### Finding the share of P replaced by As that gives Mg2PN3 (Cmc2_1) the wanted gap between filled and empty levels

We look for the share of P replaced by As that gives Mg2PN3 (Cmc2_1) a gap between filled and empty levels of 3.50 eV, within 0.01 eV. Each run is an LDA calculation in CP2K. Structure relaxation was a separate step. It used another method, HSE06. You can run the calculation at 0, 8.33, 12.5 and 25 %, but at no other setting.

Run 1 is at 12.5 %. We get 3.46 eV. This falls short of the target. One point is not enough to choose a direction. At 25 % we get 3.33 eV. A straight line through the last two runs reaches the target at about 8.7 %. The nearest available setting is 8.33 %. It gives 3.50 eV. This is close enough to 3.50 eV. We stop after three runs.